For 11 crystals of three elements, the effective hole mass is calculated with LDA (VWN) in FLEUR, candidate by candidate, until one reaches 1.49 mₑ within 0.05 mₑ. A prior relaxation with rev-vdW-DF2 provided the crystal structures for these calculations.

The following table lists the band gap for each candidate, taken from earlier calculations.

| candidate | structure | band gap (eV) |
|---|---|---|
| Ge4SeS3 | Pm | 0.896 |
| Ge2TeS | R3m | 0.510 |
| GeBi4Te7 | P-3m1 | 0.356 |
| Sc2Ge2Se5 | P-3m1 | 0.718 |
| LaTeCl | P6_3mc | 2.075 |
| ZnSnO2 | P2_1/m | 1.104 |
| Zn2GeO3 | P3m1 | 0.637 |
| Pb2SeS | Amm2 | 0.628 |
| Ca2Bi2Se5 | P-3m1 | 0.699 |
| Ge3SnSe4 | Pm | 0.536 |
| Sc2Ge2S5 | P-3m1 | 0.865 |

Among crystals of three elements, a larger band gap mostly goes with a larger effective hole mass, according to earlier results. This guides the choice of candidates.

Calculation of Pb2SeS comes first and gives 0.21 mₑ. The result lies below the target. Next is LaTeCl, whose band gap of 2.075 eV is larger, and the calculation gives 1.46 mₑ. This crystal is the one that was looked for, and the search ends after two runs.